At which biaxial strain in the (11-20) plane does the mean nearest-neighbour distance of Zn3BeS4 (P3m1) reach 2.250 Å, within 0.002 Å? This is determined here through PET-OMat-S calculations in UPET 0.3.1. The runs were restricted to -2, -1, 0, +1 and +2 %, and no other settings can be evaluated.

Starting at 0 %, the value obtained is 2.264 Å.

At this stage the result is too high. It is known that stretching a crystal usually moves its atoms apart. The search therefore moves to -1 %, where the value is 2.251 Å. The value is sufficiently close to the target of 2.250 Å, and the search is complete after two runs.